Question: at which thickness of a film with (110) faces does the mean nearest-neighbour distance of BAs (zinc blende) reach 2.042 Å, within 0.001 Å? Answered with PET-MAD-S 1.6 calculations in UPET. The available settings are 5.1, 8.4, 11.8 and 15.2 Å, and no runs can be made at other values.

At 5.1 Å the calculation gives 2.028 Å. With the first run at one end of the range and its value too low, there is only one direction left to search. 8.4 Å comes next and yields 2.030 Å. The last step moved toward the target but fell short, so 15.2 Å is next. It gives 2.048 Å. The results at 8.4 Å and 15.2 Å lie on either side of the target. 11.8 Å lies between them and gives 2.042 Å. This is within the tolerance, so the search ends.